Which of 12 crystals of three elements has a maximum zone-centre phonon frequency without LO shift of 556.4 cm⁻¹, within 20.0 cm⁻¹? I calculate the maximum zone-centre phonon frequency without LO shift with r2SCAN in the unnamed plane-wave code, one candidate at a time. Earlier calculations give the mean nearest-neighbour distance of each candidate, listed in the table below.

<table>
<tr><th>candidate</th><th>structure</th><th>mean nearest-neighbour distance (Å)</th></tr>
<tr><td>Al2Ga3P5</td><td>Imm2</td><td>2.36</td></tr>
<tr><td>Mg2AgAu</td><td>Heusler</td><td>2.84</td></tr>
<tr><td>LiInO2</td><td>I4_1/amd</td><td>2.17</td></tr>
<tr><td>ThNi2Ge2</td><td>I4/mmm</td><td>2.53</td></tr>
<tr><td>TaSbO5</td><td>I4mm</td><td>1.89</td></tr>
<tr><td>HfTiB2</td><td>P4/mmm</td><td>2.34</td></tr>
<tr><td>TaNbC</td><td>P3m1</td><td>2.19</td></tr>
<tr><td>Ti3NbN4</td><td>P4/mmm</td><td>2.11</td></tr>
<tr><td>CsPbBr3</td><td>Pnma</td><td>3.12</td></tr>
<tr><td>TaW2Mo</td><td>P4/mmm</td><td>2.76</td></tr>
<tr><td>NbSiC2</td><td>P6_3mc</td><td>1.96</td></tr>
<tr><td>Ti2AlIr</td><td>P4/mmm</td><td>2.71</td></tr>
</table>

Earlier results for crystals of three elements show that those with a larger mean nearest-neighbour distance mostly have a lower maximum zone-centre phonon frequency without LO shift. I use this to guide my choice. I start with ThNi2Ge2, whose maximum zone-centre phonon frequency without LO shift comes out as 249.1 cm⁻¹. Too low, so the next candidate should have a smaller mean nearest-neighbour distance. I pick Ti3NbN4, with 2.11 Å, which gives 592.5 cm⁻¹. If I draw a straight line through the last two results, the target falls at a mean nearest-neighbour distance of about 2.15 Å. The closest remaining candidate is LiInO2, at 2.17 Å, and it yields 562.4 cm⁻¹. That matches the target of 556.4 cm⁻¹, and I stop after three runs.